For AlN (zinc blende), the volume per atom is to reach 10.4 Å³, within 0.2 Å³. The share of Al replaced by In needed for this is found with PBEsol calculations in the unnamed plane-wave code. The available runs are limited to 0, 25, 50, 75 and 100 %.

A first run is made at 25 %. The result is 11.6 Å³. The result is too high, but one run cannot show which way to move. A second run at 75 % gives 14.1 Å³. A straight line through the last two points crosses the target at about 1 %. The run at 0 %, the nearest setting, gives 10.5 Å³. That is within the tolerance, so no further run is needed.

The table that follows summarises the runs. Their order is the order of calculation.

| share replaced (%) | volume per atom (Å³) |
|---|---|
| 25 | 11.6 |
| 75 | 14.1 |
| 0 | 10.5 |